The aim was to find the biaxial strain in the (0001) plane for which the strain normal to the plane of MnCr3Si4 (R3) equals 1.1 % to within 0.1 %. To this end, LDA calculations were run with GPAW. For this search, computations are limited to the settings -1.6, -0.8, +0.8 and +1.6 %.

The starting point was +1.6 %, for which -1.1 % was found. So far the result is too low. It is known that a crystal that is stretched in a plane usually gets thinner across it. Accordingly, -0.8 % is chosen as the next setting, and 0.6 % is obtained. According to a straight line through the last two runs, the target lies at about -1.51 %. The closest setting available, -1.6 %, gave 1.1 %. This lies within the tolerance, and the search is ended.